# Search over pressure for a target lattice parameter c in Hf5Al2C3 (R-3m)

At which pressure does the lattice parameter c of Hf5Al2C3 (R-3m) come to 50.126 Å, within 0.070 Å? Calculations with PET-OMAD-S in UPET give the answer. Results can be looked up for the settings 0, 4, 8 and 12 GPa, but not for any intermediate setting.

At 0 GPa, the first run gives 50.691 Å. The value so far is too high. Since pressure usually shortens the lattice parameters, the next run moves to 4 GPa, which gives 50.111 Å. Since this is within the tolerance, the search is complete.